**Which share of Se replaced by S brings the mean nearest-neighbour distance of GeSe2 (Ibam) to a set value**

The question is which share of Se replaced by S gives GeSe2 (Ibam) a mean nearest-neighbour distance of 2.3169 Å, to within 0.0050 Å, and it is answered by PBE+D3(BJ) calculations in CP2K. Calculations are available only at 0, 25, 50, 75 and 100 %, so the answer has to be chosen from among these settings.

At 50 %, the first run gives a value of 2.3029 Å. The value is below the target, but one run alone does not show the direction, so we try 100 % next and obtain 2.2484 Å.

The value moved away from the target. A run on the other side, at 25 %, gives 2.3293 Å. The target of 2.3169 Å lies between the results for 25 % and 50 %, which are neighbouring settings, yet neither result is within the tolerance. The closer of the two is 25 %, with 2.3293 Å, and a straight line between the two results reaches the target at about 37 %.

For reference, all of these runs are collected in the following table in the order they were made.

| share replaced (%) | mean nearest-neighbour distance (Å) |
|---|---|
| 50 | 2.3029 |
| 100 | 2.2484 |
| 25 | 2.3293 |